This entry records a search for the biaxial strain in the (110) plane at which AgGaS2 (I-42d) has a minimum direct gap of 0.88 eV, to within 0.01 eV. All runs use PBEsol in the unnamed code. No settings other than -3, -1.5, +1.5 and +3 % could be computed in this series.

The series began at -3 %, with a result of 1.04 eV. Because the first run was made at the extreme setting and its result was too high, the search can proceed in one direction only. The run at -1.5 % followed and gave 0.99 eV. A straight line through the last two runs reaches the target at about +1.8 %. The nearest available setting, +1.5 %, gave 0.87 eV. This result falls within the accepted tolerance around the target of 0.88 eV. No further setting was tested.

All runs mentioned so far are summarised below, in the order they were made.

```
strain (%)  minimum direct gap (eV)
-3                             1.04
-1.5                           0.99
1.5                            0.87
```